Aim: find the biaxial strain in the (0001) plane at which ZnCdTe2 (P3m1) has a density of 6.018 g/cm³, within 0.020 g/cm³. The runs use PET-OMAD-S in UPET. For reference, the available settings are -3, -1.5, 0, +1.5 and +3 %, and no others.

At 0 % the calculation returns 5.785 g/cm³. Current result too low. Physically, stretching a crystal usually lowers its density. That points towards −3 %, which returns 6.031 g/cm³.

This meets the target of 6.018 g/cm³ to within the tolerance, and the search ends. An interpolation between the runs suggests that 6.018 g/cm³ itself would come at roughly −2.84 %.